### Selecting among crystals that contain arsenic by minimum direct gap

We look for a crystal with a minimum direct gap of 2.93 eV, within 0.10 eV, among 11 crystals that contain arsenic. Candidates are calculated one at a time with PBEsol, using VASP 6.6.1. From earlier calculations, the mean nearest-neighbour distance is already known for each candidate. The values are as follows.

```
candidate   structure  mean nearest-neighbour distance (Å)
BiAsO4         P2_1/c                                 1.82
Al6AsN5            Cm                                 1.93
K3As5O9          P31m                                 1.91
Al3InAsP3          Cm                                 2.39
In3AsP2         P-4m2                                 2.57
Sc4ZnAs4S         R3m                                 2.53
AlGa2BAs4          Cm                                 2.27
In3AsP2          P3m1                                 2.56
Al2AsP         Pmc2_1                                 2.39
Al2Ga2AsP3       Fmm2                                 2.37
GaInAsP          Pmm2                                 2.45
```

For crystals that contain arsenic, earlier results indicate that the minimum direct gap is mostly smaller where the mean nearest-neighbour distance is larger. The choice of candidates follows this trend.

The first candidate is Al3InAsP3, and its minimum direct gap comes out at 1.66 eV. That is too low. A candidate with a smaller mean nearest-neighbour distance is needed, so Al6AsN5 (1.93 Å) comes next and gives 1.06 eV. With Al6AsN5, the value moved away from the target despite the rule of thumb, so the mean nearest-neighbour distance is not the whole story. The search carries on from here. Since the value is too low, the next choice is BiAsO4, with a smaller mean nearest-neighbour distance of 1.82 Å. The result is 3.39 eV. A straight line through the last two results puts the target at a mean nearest-neighbour distance of about 1.84 Å. Of the candidates left, K3As5O9 comes nearest, at 1.91 Å, and it gives 2.98 eV. This is the crystal the search was looking for.